This section searches 14 crystals of space group R-3m for a crystal with a formation energy of -0.74 eV/atom, allowing a deviation of 0.03 eV/atom. Calculations with PBE+D3(BJ) in GPAW are carried out for one candidate after another. Earlier calculations give the mean nearest-neighbour distance of each candidate, as listed in the following table.

| candidate | mean nearest-neighbour distance (Å) |
|---|---|
| AlSn | 3.0848 |
| MoS2 | 2.4168 |
| Sb2Se3 | 2.8327 |
| Sb2Te2Se | 2.9811 |
| Bi2Se3 | 2.9033 |
| Sb2Te3 | 3.0289 |
| CuCl2 | 2.4250 |
| TaSe2 | 2.5946 |
| PtTe | 2.6007 |
| In2S3 | 2.5791 |
| Bi2Te3 | 3.0997 |
| TaTe2 | 2.7851 |
| NbSe2 | 2.5938 |
| NiBr2 | 2.5305 |

In earlier results for crystals of space group R-3m, those with a larger mean nearest-neighbour distance mostly had a higher formation energy. The search relies on this trend when choosing candidates.

1. For the first candidate, TaTe2, the calculated formation energy is -0.32 eV/atom.
2. Since the result is above the target, a crystal with a smaller mean nearest-neighbour distance is chosen next. This is CuCl2, whose mean nearest-neighbour distance is 2.4250 Å, and its result is -0.51 eV/atom.
3. This is too high, so the next candidate should have a smaller mean nearest-neighbour distance: MoS2, with 2.4168 Å. It gives -0.76 eV/atom.

Since this result is within the tolerance of the target value, the search among the candidates is complete.